Calculations with rev-vdW-DF2 in VASP were used to locate the biaxial strain in the (0001) plane at which the density of TiGeO3 (R-3) came to 4.053 g/cm³, within 0.007 g/cm³. Only the settings -3, -2, -1 and 0 % were available for the calculations.

We started at 0 % and obtained 3.955 g/cm³.

The next step followed from the fact that stretching a crystal usually lowers its density. Given that the value so far was too low, -2 % was evaluated and produced 4.050 g/cm³. The target of 4.053 g/cm³ was thus met within the tolerance, and no further runs were made.